The aim here is to find the biaxial strain in the (0001) plane at which the mean nearest-neighbour distance of TiCrC2 (R-3m) comes to 2.049 Å, within 0.002 Å. Each step is a PBEsol calculation run in VASP 6.6.1. Since calculations could be done at -1.6, -0.8, 0, +0.8 and +1.6 % only, the question must be answered among these values.

We begin at 0 % and obtain 2.057 Å. Because stretching a crystal usually moves its atoms apart and the current value is too high, the search moves to -0.8 %. The result there is 2.050 Å. We have thus reached 2.049 Å within the tolerance, and the search finishes here.